Calculations with rVV10, run in the unnamed code, are used here to find the pressure that brings the minimum direct gap of H4CSN2 (Pnma) to 3.020 eV within 0.010 eV. The search is confined to 0, 1.5, 3 and 4.5 GPa, as these are the only settings at which runs can be made.

The first run, at 0 GPa, gives 3.155 eV. With the first run at a limit of the range and its value too high, the remaining candidates all lie on one side. Trying 1.5 GPa next gives 3.060 eV. Heading the right way but not yet there, the next calculation goes on to 4.5 GPa. It returns 2.934 eV. Drawing a straight line through the last two results points to roughly 2.5 GPa. The closest setting on offer, 3 GPa, yields 2.995 eV. Here the search comes up empty. Results for the neighbouring settings 1.5 GPa and 3 GPa enclose the target of 3.020 eV, but both miss the tolerance. Closest is 3 GPa, at 2.995 eV, and a straight line between the two results meets the target near 2.4 GPa.